Here's a search through 10 crystals that contain oxygen for a band gap of 2.9 eV (tolerance 0.1 eV). Each band gap is a PBE calculation in GPAW, done one candidate at a time. From earlier calculations we already know the formation energy of every candidate:

| candidate | formation energy (eV/atom) |
|---|---|
| WSiO5 (Pm) | -2.1250 |
| CeIn2PbO6 (R32) | -1.8312 |
| TiGe2SnO6 (P4/mmm) | -1.4653 |
| InOF (R-3m) | -1.8983 |
| Ta3SbO10 (Amm2) | -2.3549 |
| Ni2PbAs2H2O10 (C2/m) | -1.0110 |
| ZrSnPb2O6 (R3m) | -1.9447 |
| SrHfO3 (Cmcm) | -3.3223 |
| Mg5ZnO6 (P2/m) | -2.4525 |
| VWO4 (Pc) | -1.9970 |

The earlier results for crystals that contain oxygen point to a trend: a higher formation energy mostly goes along with a smaller band gap. That's what guides the choice here.

The first calculation is for InOF. It gives 1.3 eV. Too low. Moving to a lower formation energy, the next candidate is Mg5ZnO6 (-2.4525 eV/atom), which gives 3.4 eV. The linear estimate from the last two results is a formation energy of about -2.3205 eV/atom. Ta3SbO10 comes closest among those left, with -2.3549 eV/atom, and gives 3.0 eV. This one meets the target of 2.9 eV, so the search ends here after three runs.